At what biaxial strain in the (10-10) plane does the basal-plane lattice thermal conductivity at 300 K of Zn2BeS3 (P3m1) reach 16.5 W/(m K), within 0.3 W/(m K)? Calculations with PET-OMat-S+D3(BJ) in UPET 0.3.1 answer this. We may pick from 0, +1, +2 and +3 %. No other setting can be run.

We start at 0 %. The result is 23.4 W/(m K).

Because the first run sat at the end of the range and came out too high, only one side can be searched. +2 % is tried next. It yields 19.0 W/(m K).

By a straight line through the last two points, the target lies at about +3.1 %. The run at +3 %, the nearest setting, gives 16.5 W/(m K).

That is close enough to 16.5 W/(m K). The search stops after three runs.

The table below lists every run described above, in the order in which it was made.

| strain (%) | basal-plane lattice thermal conductivity at 300 K (W/(m K)) |
|---|---|
| 0 | 23.4 |
| 2 | 19.0 |
| 3 | 16.5 |